Question: at which pressure does the lattice parameter a of Al4In3As4P3 (R3m) reach 3.98 Å, within 0.01 Å? Calculations with GFN1-xTB in tblite answer it. The calculations can be done at 0, 1.5, 3 and 4.5 GPa and at no other setting.

A first calculation at 0 GPa yields 4.06 Å. Because pressure usually shortens the lattice parameters and the current value is too high, the next setting to try is 3 GPa. This yields 4.00 Å. By a linear estimate the target lies near 4.0 GPa. The nearest setting available is 4.5 GPa. Result: 3.97 Å. This lies within the tolerance. The search ends.